**Screening crystals of two elements for a target density**

One candidate at a time, MACE-MPA-0 calculations in MACE 0.3.16 give the density of 9 crystals of two elements, until one reaches 6.49 g/cm³ within 0.40 g/cm³.

The mean atomic mass of each candidate is already known and is listed below.

| candidate | mean atomic mass (u) |
|---|---|
| CuI (wurtzite) | 95.22 |
| ZnAl2 (Immm) | 39.78 |
| W4Mo (R-3m) | 166.26 |
| LiPb (CsCl type) | 107.07 |
| NbTe4 (P4/mcc) | 120.66 |
| Ta4Nb (I4/m) | 163.34 |
| Ge3Sn (Cmmm) | 84.15 |
| Li2Ag (R3m) | 40.58 |
| Si3N4 (P31c) | 20.04 |

The choice of candidate follows a trend from earlier results for crystals of two elements: where the mean atomic mass is higher, the density is mostly higher as well. The search starts with ZnAl2, which gives 4.08 g/cm³. With the value too low, Ge3Sn follows, with a higher mean atomic mass of 84.15 u. It yields 6.32 g/cm³. With this value inside the tolerance, the crystal is the one sought, and the workflow finishes after two runs.